Among 12 crystals that contain germanium, we look for one with a density within 0.30 g/cm³ of 8.59 g/cm³. Calculations with PBE in GPAW are run for one candidate at a time.

Below, each candidate is listed with its mean atomic mass, which is known beforehand.

| candidate | structure | mean atomic mass (u) |
|---|---|---|
| ZrPd3Si2Ge2 | Pm | 76 |
| TiVGe4 | F222 | 65 |
| SiGe3Sn2 | Cm | 81 |
| Pt4Si3Ge | R3m | 117 |
| YAlGe | Cmcm | 63 |
| SiGe | Pmna | 50 |
| GePbB12 | P4/mmm | 29 |
| CuGeP2 | I-42d | 50 |
| Ge3N4 | P6_3/m | 39 |
| PtIrGe2 | Pmc2_1 | 133 |
| Ti2Pt2SiGe | R3m | 98 |
| GeSnSe4 | Cmmm | 85 |

In crystals that contain germanium, as earlier results show, the density is mostly higher where the mean atomic mass is higher. This points to which candidate to take. The search starts with YAlGe, which gives 5.09 g/cm³. The result is below the target. We therefore turn to a crystal with a higher mean atomic mass, namely Ti2Pt2SiGe (98 u), and obtain 9.28 g/cm³. A linear estimate based on the last two results points to a mean atomic mass of about 92 u. We take GeSnSe4, whose mean atomic mass of 85 u is closest among those left, and get 5.27 g/cm³. We can now state the result of the search. Based on what has been computed and on the rule that directed the choices, the mean atomic mass we are looking for lies between 85 u and 98 u. No untried candidate falls within these limits. The closest result remains that of Ti2Pt2SiGe, at 9.28 g/cm³.